To identify which of 11 crystals that contain molybdenum reaches a Debye temperature of 393.9 K within 20.0 K, the Debye temperature is calculated candidate by candidate with PBEsol as implemented in VASP.

The following table gives the mean atomic mass of every candidate, which is known in advance.

```json
[
  {"candidate": "NiMo3", "structure": "Cu3Au type", "mean atomic mass (u)": 87},
  {"candidate": "Ta2Mo", "structure": "I4/mmm", "mean atomic mass (u)": 153},
  {"candidate": "Cd6Mo", "structure": "Fm-3m", "mean atomic mass (u)": 110},
  {"candidate": "W3Mo2C5", "structure": "P-6m2", "mean atomic mass (u)": 80},
  {"candidate": "HfNbMo2N4", "structure": "P3m1", "mean atomic mass (u)": 65},
  {"candidate": "FePt2Mo", "structure": "P4/mmm", "mean atomic mass (u)": 135},
  {"candidate": "PtMo3", "structure": "Cu3Au type", "mean atomic mass (u)": 121},
  {"candidate": "RuMo", "structure": "WC type", "mean atomic mass (u)": 99},
  {"candidate": "MoSiC2", "structure": "P6_3mc", "mean atomic mass (u)": 37},
  {"candidate": "BaSrNiMoO6", "structure": "F-43m", "mean atomic mass (u)": 48},
  {"candidate": "Pt5Mo", "structure": "P-62m", "mean atomic mass (u)": 179}
]
```

Earlier results indicate that, within crystals that contain molybdenum, the Debye temperature mostly falls as the mean atomic mass rises: those with a higher mean atomic mass have a lower Debye temperature. The search was directed on this basis.

The first crystal examined is Ta2Mo, and its Debye temperature is 261.5 K. The result lies below the target. Accordingly, Cd6Mo, whose mean atomic mass of 110 u is lower, is calculated next and gives 258.6 K. For Cd6Mo, the result departs from the target rather than approaching it, which shows that the mean atomic mass does not fully determine the outcome. The search proceeds. To raise the result, a crystal with a lower mean atomic mass is selected: HfNbMo2N4 (65 u). Its calculation yields 575.5 K. Linear estimation based on the previous two results points to a mean atomic mass of about 91 u. Accordingly, NiMo3, with 87 u, is calculated next, giving 403.0 K. The target of 393.9 K is reached within the tolerance, and the search was completed after four runs with this crystal.